Out of 11 single layers we seek one whose ionisation energy is 8.1 eV to within 0.1 eV, computing the ionisation energy for one candidate at a time with PBE+D3(BJ) in GPAW. Structural relaxation was not part of these runs. It had been done before, with PBEsol. The band gap of each candidate is known from earlier calculations and is listed in the table below.

```
candidate   band gap (eV)
BiSbSe3             0.642
As2Te3              0.913
SiGeP2              1.708
Na2SnH6Se6          2.031
Na2SnH6O6           3.993
Bi2Sb4Se9           0.598
SnSe2               0.836
BiAsS3              1.363
MgCdCl4             4.595
GaBiS3              1.776
BiPS3               0.737
```

For single layers, earlier results suggest that the band gap and the ionisation energy mostly rise together. Candidates with a larger band gap are therefore expected to have a higher ionisation energy. BiSbSe3 is calculated first, and its ionisation energy is 5.6 eV. The result lies below the target, which points to a larger band gap. The next candidate is MgCdCl4, with 4.595 eV, and it gives 8.1 eV. This value satisfies the tolerance, and the search among the crystals stops with this one.